Finding the pressure that gives Ba2PbO4 (I4/mmm) the wanted minimum optical phonon frequency

Target: a minimum optical phonon frequency of 91.0 cm⁻¹ for Ba2PbO4 (I4/mmm), within 2.0 cm⁻¹, to be reached by adjusting the pressure. Runs use PET-OMat-S in UPET. Runs are possible only at 0, 5, 10, 15 and 20 GPa.

Starting at 0 GPa: 59.4 cm⁻¹. 5 GPa comes next, because the first run, made at an extreme setting, gave too low a value and left settings on one side only. Result: 85.1 cm⁻¹. The step helped but fell short. Continuing to 15 GPa gives 96.4 cm⁻¹. The last two runs give a linear estimate of about 10.2 GPa. Nearest available: 10 GPa, with 89.7 cm⁻¹. That meets the target of 91.0 cm⁻¹: 10 GPa gives 89.7 cm⁻¹.